There are 15 crystals that contain aluminium to choose from. We want one whose transverse speed of sound is 3.91 km/s, within 0.06 km/s, and we calculate one candidate at a time with PET-OMat-S in UPET. For every candidate, the volume per atom is already known from earlier calculations. Here they are.

| candidate | volume per atom (Å³) |
|---|---|
| Al2PN (Pmc2_1) | 14.998 |
| Al2NiCu3O6 (C2/m) | 10.517 |
| AlCuPt (P3m1) | 14.339 |
| AlGa2AsP2 (Imm2) | 21.748 |
| TiAl2 (fluorite) | 19.902 |
| Ti5Al4Cu (P4/mmm) | 15.843 |
| Al2BAsN4 (Pm) | 9.755 |
| Al2Co (Fddd) | 13.984 |
| Al3GaIn4As4P4 (P1) | 24.861 |
| Al2Ru (Fddd) | 14.087 |
| BaSrTaAlO6 (F-43m) | 12.620 |
| AlIrWMo (Pmmm) | 15.081 |
| GaAlSb2 (P-4m2) | 30.140 |
| Al2GaSb2As (Imm2) | 27.930 |
| Al3Sb2As (I-4m2) | 27.880 |

Earlier results for crystals that contain aluminium show that those with a larger volume per atom mostly have a lower transverse speed of sound. We use this to guide the choice.

1. The first candidate is Al2GaSb2As, which gives 2.66 km/s.
2. Too low. To bring the value up, we move to a smaller volume per atom. The next candidate is Ti5Al4Cu with 15.843 Å³, and it gives 3.57 km/s.
3. A straight line through the last two results puts the target at a volume per atom of about 11.327 Å³. Of the crystals left, Al2NiCu3O6 comes nearest, with 10.517 Å³. It gives 3.89 km/s.

The result lies within the tolerance, so we have found the crystal we wanted after three runs.